Calculations with PBEsol in the unnamed plane-wave code determine at which biaxial strain in the (100) plane the in-plane stress of Nb2O5 (C2/m) reaches 3.4 GPa, to within 0.4 GPa. Calculations are available only at -1.5, -0.75, +0.75 and +1.5 %.

The search starts at +0.75 %, which gives 1.7 GPa. So far the result is too low. Because more stretching needs more tensile stress, the search moves to +1.5 %. The result there is 3.2 GPa. The result lies close enough to 3.4 GPa, within the tolerance, and the search is complete.